A hunt through crystals that contain magnesium for a given volume per atom

The search covers 14 crystals that contain magnesium. The goal is a volume per atom of 25.864 Å³, within 0.600 Å³. One by one, candidates get a SevenNet-l3i5+D3(BJ) calculation in SevenNet.

The table below gives the mean atomic mass of each candidate, which is known in advance.

```
candidate             mean atomic mass (u)
MgZn5O6 (R3)                         37.27
Mg2SiO4 (P-3m1)                      20.10
Mg2BrCl3 (C2/m)                      39.14
Mg3Zn2CdO6 (Cm)                      34.34
NaMg2Ta3O10 (P4/mmm)                 48.40
MgZnSe2 (P3m1)                       61.91
MgSiO3 (C2/c)                        20.08
MgCd3O4 (P-43m)                      53.19
MgTaNbO6 (P-42_1m)                   43.79
MgCd3Se2S2 (Cm)                      72.95
Mg2PI (R3m)                          51.62
MgZn3O4 (Pm-3m)                      35.56
MgSnO2 (P2_1/m)                      43.75
MgSe (zinc blende)                   51.64
```

Earlier results for crystals that contain magnesium show a pattern. Those with a higher mean atomic mass mostly have a larger volume per atom. This guides the choice of the next candidate.

1. We start with MgZnSe2. The result is 24.387 Å³.
2. That falls short. Next is MgCd3Se2S2, whose mean atomic mass is higher at 72.95 u. The calculation yields 26.147 Å³.

The result is within the tolerance of the target value. This crystal is the answer.